**Search over biaxial strain in the (001) plane for a wanted volume per atom of BaFeCoAs2 (I-4m2)**

The question was which biaxial strain in the (001) plane gave BaFeCoAs2 (I-4m2) a volume per atom of 18.79 Å³, within 0.03 Å³. It was answered with calculations using PBEsol in GPAW. Calculations could be carried out only at -2, -1, 0, +1 and +2 %.

A first calculation was made at 0 %. The result was 18.96 Å³. At this point the result was too high. It is known that stretching a crystal usually gives it more volume. The search therefore moved to -2 %, which gave 18.62 Å³. A straight line through the last two runs reached the target at about -1.0 %. The nearest setting available was -1 %, which gave 18.79 Å³. The result lay close enough to the target of 18.79 Å³, so the search stopped here.